The question here is at which biaxial strain in its plane the band gap of WS2 (single layer) reaches 1.291 eV, within 0.100 eV. I answered it with LDA calculations in VASP. The set of possible settings is 0, +1.2, +2.4 and +4.8 %, and no others can be run.

The first calculation is at 0 %. The result is 2.005 eV.

A value above the target at the end of the range leaves only one direction open. The run with +2.4 % comes next and gives 1.510 eV.

The direction of the last step was correct. It was just too small. A run further on, at +4.8 %, gives 0.939 eV.

Between +2.4 % and +4.8 % there is no further setting. The target of 1.291 eV lies between their two results. Still, both are outside the tolerance. Of the two, +2.4 % comes closest with 1.510 eV. A linear estimate gives about +3.3 % for the target.